## The formation energy of crystals that contain magnesium: looking for a match

Using PBE+D3(BJ) in VASP, we calculate the formation energy of 11 crystals that contain magnesium, one at a time, until we find one at -1.2250 eV/atom within 0.0400 eV/atom. Earlier calculations provide the mean nearest-neighbour distance of every candidate, as listed here.

```
candidate  structure  mean nearest-neighbour distance (Å)
Mg2SbBr          R3m                                2.722
Mg2BiBr          R3m                                2.782
MgHgBr4        P-4m2                                2.590
MgCuSe2        P-6m2                                2.451
MgSn5O6         P4mm                                2.177
LiMgSb        P4/nmm                                2.780
MgSn5O6         Pmm2                                2.149
Mg2SbSe2    P6_3/mmc                                2.652
Mg3Zn2S5      I4/mmm                                2.541
MgHgCl4        P-4m2                                2.447
Mg8Se3S5        P3m1                                2.460
```

Among crystals that contain magnesium, a larger mean nearest-neighbour distance usually goes with a higher formation energy, according to earlier results. This helps us decide which candidate to try next.

The first candidate is MgHgBr4, and its formation energy comes out at -1.1178 eV/atom. That is too high, so next we take a crystal with a smaller mean nearest-neighbour distance: Mg3Zn2S5, whose mean nearest-neighbour distance is 2.541 Å. It gives -1.2029 eV/atom. This crystal matches the target of -1.2250 eV/atom, so the search ends after two runs.